Finding the pressure that sets the volume per atom of GeBi2Te2S2 (I-4m2)

This search looks for the pressure at which the volume per atom of GeBi2Te2S2 (I-4m2) comes to 28.29 Å³, within 0.20 Å³. Each run uses r2SCAN in GPAW. Only the values 0, 2, 4, 6 and 8 GPa can be sampled in the calculations.

At 0 GPa, the first run gives 29.76 Å³.

The last value was too high. It is known that pressure lowers the volume per atom. This points to 4 GPa as the next setting. The run gave 27.78 Å³.

The results at 0 GPa and 4 GPa bracket the target. A run at 2 GPa, between them, gives 28.67 Å³.

We found no setting that fits. 2 GPa and 4 GPa are neighbouring settings, and their results bracket the target of 28.29 Å³. Both fall outside the tolerance. 2 GPa gives the closest value, 28.67 Å³. A straight line between the two results meets the target at about 2.9 GPa.

Below is the full list of runs, in the order in which they were made.

| pressure (GPa) | volume per atom (Å³) |
|---|---|
| 0 | 29.76 |
| 4 | 27.78 |
| 2 | 28.67 |